Target: a volume per atom of 12.01 Å³ (tolerance 0.02 Å³) for Hf5C2N3 (I4/mmm), to be reached by adjusting the strain along [001] under uniaxial stress. Method PET-OMat-S, code UPET 0.3.1. No settings other than -2.4, -1.2, 0, +1.2 and +2.4 % can be run.

The first run, at -1.2 %, gives 11.93 Å³. The search moves to 0 %, because the value is too low and stretching a crystal usually gives it more volume. At 0 % the result is 12.02 Å³. This is within the tolerance, and the search ends after two runs. Between the runs, an interpolation puts exactly 12.01 Å³ at about -0.13 %.